Screening crystals of two elements for a given density

To find which of 11 crystals of two elements has a density of 14.2 g/cm³ within 0.3 g/cm³, I calculated the candidates one by one with PET-MAD-S 1.6 in UPET. The following table lists the mean atomic mass of each candidate, which was known before the search.

```json
[
  {"candidate": "TaGe (Cmmm)", "mean atomic mass (u)": 127},
  {"candidate": "AgMo4 (Fmmm)", "mean atomic mass (u)": 98},
  {"candidate": "NiS2 (Pa-3)", "mean atomic mass (u)": 41},
  {"candidate": "VN (P6_3/mmc)", "mean atomic mass (u)": 32},
  {"candidate": "ZnSe (wurtzite)", "mean atomic mass (u)": 72},
  {"candidate": "ScOs2 (P6_3/mmc)", "mean atomic mass (u)": 142},
  {"candidate": "PO2 (fluorite)", "mean atomic mass (u)": 21},
  {"candidate": "ZnAg (P4/mmm)", "mean atomic mass (u)": 87},
  {"candidate": "GaBi (R-3m)", "mean atomic mass (u)": 139},
  {"candidate": "Ca2Sb (I4/mmm)", "mean atomic mass (u)": 67},
  {"candidate": "Si7C5 (Cm)", "mean atomic mass (u)": 21}
]
```

For crystals of two elements, earlier calculations show that the density mostly rises with the mean atomic mass: a higher mean atomic mass usually comes with a higher density. This guided my choice.

1. The first candidate is PO2, whose density comes out as 4.0 g/cm³.
2. Because this is too low, I picked ScOs2 next, with a higher mean atomic mass (142 u). The calculation yields 14.3 g/cm³.

The search therefore ends here, with this crystal as the one sought.